## Finding the share of O replaced by S that gives RbHf2AlO6 (P4/mmm) a chosen mean nearest-neighbour distance

For RbHf2AlO6 (P4/mmm), the mean nearest-neighbour distance depends on the share of O replaced by S. We look for the setting that gives 2.29 Å, within 0.02 Å, using SevenNet-l3i5+D3(BJ) in SevenNet. The choice is restricted. Runs are possible at 0, 16.7, 66.7, 83.3 and 100 %, and not at values in between.

Our first run is at 66.7 %. It yields 2.25 Å.

That is too low. One run does not show which way to go, so a second run follows at 16.7 %. It gives 2.10 Å.

A straight line through the last two runs reaches the target at about 80 %. The nearest available setting is 83.3 %, which gives 2.30 Å.

That is close enough to 2.29 Å, and we can stop here.

All runs mentioned above are shown in the table below. Their order follows the order of the work.

| share replaced (%) | mean nearest-neighbour distance (Å) |
|---|---|
| 66.7 | 2.25 |
| 16.7 | 2.10 |
| 83.3 | 2.30 |